We searched 10 crystals of space group Amm2 that contain nitrogen for one with a maximum zone-centre phonon frequency without LO shift of 599.08 cm⁻¹ (within 20.00 cm⁻¹). Candidates were calculated one after another with PET-MAD-S 1.6 in UPET. The table below gives the known mean atomic mass of each candidate.

```
candidate   mean atomic mass (u)
Sc3Al2InN6                    32
Ca4Bi2PN                      78
Zr3TiN2                       58
Pb4Bi2PN                     161
GaB3P2N2                      24
Sc2AlIn3N6                    45
Ta2VCN2                       75
Sc2InB3N6                     27
Ta2NbCN2                      82
Hf2TiNbN2                     88
```

We used a trend from earlier results for crystals of space group Amm2 that contain nitrogen: those with a higher mean atomic mass mostly have a lower maximum zone-centre phonon frequency without LO shift.

A first calculation for Ta2VCN2 gave 748.86 cm⁻¹.

Too high. The next candidate, Hf2TiNbN2, had a higher mean atomic mass of 88 u and came out at 596.92 cm⁻¹.

This crystal met 599.08 cm⁻¹, which ended the search after two runs.